Tuning the lattice parameter c of Al2AsP (R3m) by pressure

We seek the pressure that brings the lattice parameter c of Al2AsP (R3m) to 18.74 Å, within 0.02 Å, using GFN1-xTB calculations in tblite. Given: calculations can be carried out at 0, 1.5, 3 and 6 GPa and at no intermediate or further setting.

At 0 GPa, the first run gives 19.22 Å.
The value is too high. Given that pressure usually shortens the lattice parameters, the appropriate next setting is 3 GPa. The run with 3 GPa gives 18.96 Å.
The last two runs, joined by a straight line, put the target near 5.5 GPa. Run at 6 GPa, the closest available: 18.75 Å.
18.75 Å at 6 GPa is within the tolerance. Search finished after three runs.